Density of Mg2Pb (antifluorite) as a function of strain along [001] under uniaxial stress

We search for the strain along [001] under uniaxial stress that brings the density of Mg2Pb (antifluorite) to 5.151 g/cm³ within 0.007 g/cm³, using PBE in GPAW. We can run calculations only at -3, -1.5, 0, +1.5 and +3 %.

We start at +3 % and obtain 5.083 g/cm³.

The current result is too low, and stretching a crystal usually lowers its density. The search therefore tries 0 % next and obtains 5.154 g/cm³.

That meets the target of 5.151 g/cm³ within the tolerance, and the search stops.

Exactly 5.151 g/cm³ falls at approximately +0.13 % when we interpolate between runs.